# On the thickness of a film with (001) faces needed for a given mean nearest-neighbour distance in Ca2Sn (Pnma)

For Ca2Sn (Pnma), the aim is a mean nearest-neighbour distance of 3.218 Å, within 0.002 Å, and the thickness of a film with (001) faces needed for it is sought through calculations with PBE in Quantum ESPRESSO 7.5. Runs could be performed at 4.8, 9.6, 14.4 and 19.2 Å and at no other settings.

To begin with, a run at 9.6 Å gives 3.197 Å.

Too low as it stands, the result leaves the direction open, so the next run is placed at 4.8 Å. It gives 3.117 Å.

Turning in the other direction, a run at 14.4 Å gives 3.213 Å.

The last step went the right way but not far enough, so the next run is at 19.2 Å, further on. It gives 3.218 Å.

The result falls within the tolerance, which concluded the search.